The aim is to identify, from 13 crystals that contain calcium, a crystal whose formation energy equals -2.39 eV/atom with a tolerance of 0.10 eV/atom. Candidates are calculated one after another with PBE in the unnamed code.

The table below lists the previously known mean atomic mass of each candidate.

```
candidate     structure  mean atomic mass (u)
Cs3Rb2Ca2As3       Imm2                 87.46
CaSi2              R-3m                 32.08
CaMn2Se4         spinel                 66.55
BaCaGa4P4         P-3m1                 58.02
SrCaNb2O6          Pmm2                 40.95
Ca2Ga2O5           Ima2                 33.29
Na2CaIN          P4/mmm                 45.39
CaLi2Ag3          P-3m1                 62.93
Ca2Al7GaO14          P1                 23.45
SrCa2Cu3O6         Cmmm                 37.87
Ca3BAsO3       P6_3/mmc                 31.75
Ca2AgOsO6         Fm-3m                 47.42
Ca3SnO            Pm-3m                 50.99
```

Earlier results for crystals that contain calcium indicate that those with a higher mean atomic mass mostly also have a higher formation energy, and this trend guides the choice of candidates.

For the first candidate, Cs3Rb2Ca2As3, the calculated formation energy is -0.53 eV/atom. The result is above the target, so Ca3SnO, with a lower mean atomic mass of 50.99 u, is calculated next and gives -1.62 eV/atom. A linear estimate from the last two results suggests that the target corresponds to a mean atomic mass near 25.23 u. The nearest remaining candidate is Ca2Al7GaO14, with 23.45 u, which yields -2.91 eV/atom. The last two results, joined by a straight line, point to a mean atomic mass of about 34.55 u. Among the candidates left, Ca2Ga2O5 is nearest, with 33.29 u, and gives -2.36 eV/atom. As this matches the target within the tolerance, the crystal sought has been found and the search terminates.